To find the strain along [1-100] under uniaxial stress at which LiScS2 (R-3m) attains a minimum direct gap of 4.243 eV, within 0.007 eV, we performed a series of PBE0 calculations with VASP 6.6.1. All calculations were performed on structures that had previously been relaxed with PBEsol. Since runs are possible only at 0, +0.75, +1.5 and +2.25 %, the answer is restricted to these values.

An initial calculation at 0 % yields 4.379 eV. With the first run at the edge of the range giving too high a value, the search could continue in one direction only, and the run at +0.75 % then gave 4.332 eV. Drawing a straight line through the last two points suggests that the target is reached at roughly +2.17 %. At the nearest available setting, +2.25 %, the calculation yields 4.239 eV. This value lies within the tolerance, so the search was complete after three runs.